# Tuning the minimum direct gap of ZnBeTeSe (P3m1) by biaxial strain in the (0001) plane

This search looks for the biaxial strain in the (0001) plane at which ZnBeTeSe (P3m1) has a minimum direct gap of 1.225 eV, within 0.002 eV. Each run uses PBEsol in VASP. Runs are available only at -3, -1.5, 0, +1.5 and +3 %.

Starting at -1.5 %, the calculation gives 1.136 eV. The value is below the target. The direction is not yet known. A second run at 0 % gives 1.193 eV. A straight line through the last two results meets the target near +0.8 %. The run at +1.5 % gives 1.219 eV. The step went the right way. It did not reach the target, so +3 % is next. It gives 1.225 eV. This is within the tolerance of the target, so the search stops.

The following table gives every run from the text above. The rows follow the order of the runs.

```
strain (%)  minimum direct gap (eV)
-1.5                          1.136
0                             1.193
1.5                           1.219
3                             1.225
```